The aim is to find which of 14 crystals of space group P-1 has a band gap of 1.3 eV, to within 0.1 eV. The band gap is calculated for one candidate at a time with PBEsol in the unnamed code.

For reference, the table below lists the mean nearest-neighbour distance of every candidate from previous calculations.

| candidate | mean nearest-neighbour distance (Å) |
|---|---|
| Na3Y3Se2S4 | 2.774 |
| RuAs4 | 2.422 |
| Hf2TiVO8 | 1.950 |
| RuSb4 | 2.631 |
| LuV4AgO12 | 1.761 |
| Na4PbO4 | 2.185 |
| Zn2PHO5 | 1.518 |
| RuP4 | 2.210 |
| Cr2WMoSi8 | 2.519 |
| V2NiO6 | 1.727 |
| AlGa3As2P2 | 2.356 |
| TaNbW2Si8 | 2.629 |
| Na4Ag5P3 | 2.478 |
| CsKAs2F12 | 1.909 |

Among crystals of space group P-1, a larger mean nearest-neighbour distance has mostly gone with a smaller band gap in earlier results. The search uses this to pick the next candidate.

1. The first calculation, for AlGa3As2P2, gives a band gap of 0.4 eV.
2. This is too low, so a crystal with a smaller mean nearest-neighbour distance is tried next: Na4PbO4, whose mean nearest-neighbour distance is 2.185 Å. It gives 1.4 eV.

This is the crystal being sought, so the search ends here.